For Cd4HgSe4S (R3m), the share of Cd replaced by Mg giving a lattice parameter c of 17.4602 Å, within 0.0200 Å, was sought. The runs used PBEsol in VASP 6.6.1. Runs were available for 0, 37.5, 50, 75 and 100 %, and only for these.

A first run was made at 100 %. It gave 17.2089 Å. The first run used a setting at one end of the range and gave a value that was too low. The search therefore moved to the only side left and tried 75 %, which gave 17.2741 Å. Taking a straight line through the previous two runs, the target lay at about 4 %. 0 % was the nearest setting available and gave 17.6292 Å. A straight line through the last two runs reached the target at about 36 %. The nearest available setting was 37.5 %, which gave 17.4490 Å. This lay close enough to 17.4602 Å, and the search was ended after four runs.